Among 11 crystals of space group C222, a crystal with a volume per atom of 25.4 Å³, within 0.5 Å³, is sought. Each volume per atom comes from a PET-OMAD-S calculation in UPET, done one candidate after another.

Known values of mean atomic mass for all candidates are as follows.

| candidate | mean atomic mass (u) |
|---|---|
| Zn6Te4SeS | 84.5 |
| W2MoSi6 | 70.2 |
| TiTaSiC3 | 48.8 |
| ZrTa2MoSi8 | 64.5 |
| AlIn4BAs6 | 78.9 |
| Ge2SnO6 | 40.0 |
| AlGa2In3Sb6 | 103.5 |
| Si4Ge6SnPb | 72.8 |
| AlGa2In3As6 | 80.0 |
| HfNb2Si6 | 59.2 |
| AlGa2In3P6 | 58.1 |

Earlier results for crystals of space group C222 show that those with a higher mean atomic mass mostly have a larger volume per atom, and this guides the choice. Si4Ge6SnPb is the first candidate. Its volume per atom is 23.9 Å³. AlIn4BAs6 follows, as its mean atomic mass of 78.9 u is higher and the last result was too low. The result is 24.4 Å³. The last two results, joined by a straight line, suggest a mean atomic mass near 91.1 u. Next is Zn6Te4SeS (84.5 u), the closest remaining, with 25.5 Å³. Here the result falls within the tolerance, identifying this crystal as the one looked for.